Volume per atom of Ru (hcp) as a function of pressure

Exercise: at which pressure does the volume per atom of Ru (hcp) reach 13.403 Å³, within 0.030 Å³? We answer this with PBE calculations in Quantum ESPRESSO 7.5. Consider only 0, 4, 8 and 16 GPa, since runs at any other setting are not possible here.

The run at 0 GPa returns 13.749 Å³.

The value so far is too high. Since pressure lowers the volume per atom, the next setting is 8 GPa. It gives 13.421 Å³. This meets the target of 13.403 Å³ within the tolerance. The search ends after two runs.